# Finding a crystal with a chosen band gap among crystals of space group P6_3mc that contain tellurium

There are 11 crystals of space group P6_3mc that contain tellurium to choose from. The target is a band gap of 1.357 eV, with a tolerance of 0.040 eV. The candidates are calculated one after another with PBEsol in the unnamed plane-wave code.

We begin with known values. The following table gives the formation energy of each candidate from earlier calculations.

| candidate | formation energy (eV/atom) |
|---|---|
| ZnTe | -0.398 |
| Zn2HgTe3 | -0.287 |
| Zn3CdTe4 | -0.386 |
| HgZnTe2 | -0.250 |
| MgZn3Te4 | -0.491 |
| Zn3HgTe4 | -0.326 |
| BiTeF | -1.102 |
| Zn2CdTe3 | -0.371 |
| LaTeF | -2.544 |
| Zn3PbTe4 | -0.268 |
| MgZn2Te3 | -0.519 |

The choice of candidate follows earlier results. For crystals of space group P6_3mc that contain tellurium, the band gap mostly falls as the formation energy rises.

The search begins with Zn3HgTe4. Its band gap is 0.662 eV. The value lies below the target. A crystal with a lower formation energy is therefore next. This is MgZn2Te3, at -0.519 eV/atom. The result is 1.329 eV. This crystal meets the target. No further candidates need to be checked.